# Memo: which of the crystals of three elements meets the wanted density

I want to find which of the 9 crystals of three elements reaches a density of 7.972 g/cm³, within 0.100 g/cm³. To answer this I calculate one candidate at a time with PBE in VASP.

The mean atomic mass is already known for every candidate and is listed below.

```
candidate,mean atomic mass (u)
NaAuO (P4/mmm),79
Ru6MoSi6 (P6/mmm),67
Nb3AsP2 (Imm2),69
Al2NiPd (P2_1/m),55
Cu4SbAs (P4mm),75
TiAl3C3 (P6_3/mmc),24
TaVO5 (Cmmm),45
CaPd2P2 (I4/mmm),63
ScAgSe2 (P4/mmm),78
```

I picked the candidate using earlier results for crystals of three elements, where the density is mostly higher when the mean atomic mass is higher.

The first candidate is Nb3AsP2, with a density of 6.953 g/cm³. Below the target, so next comes ScAgSe2, whose mean atomic mass is higher at 78 u. It gives 5.980 g/cm³. Contrary to the rule, ScAgSe2 ends up further from the target. Mean atomic mass does not decide everything, and the search goes on. Since the result is below the target, I picked a crystal with a higher mean atomic mass: NaAuO, at 79 u. It gives 7.953 g/cm³. This is the crystal I was looking for, so the search ends here.